## Finding the biaxial strain in the (001) plane that gives Pt2SiGe (Pmc2_1) a chosen density

We want the biaxial strain in the (001) plane at which Pt2SiGe (Pmc2_1) has a density of 12.59 g/cm³, within 0.01 g/cm³. To find it, runs are made with PET-OMat-S in UPET 0.3.1. A run may be requested at -0.5, 0, +0.5 and +1 %, but not at any other setting.

The search starts at 0 %. The result there is 12.67 g/cm³. The value so far is too high. Since stretching a crystal usually lowers its density, the next setting to try is +1 %, which gives 12.59 g/cm³. Since this is close enough to 12.59 g/cm³, the search ends at this point.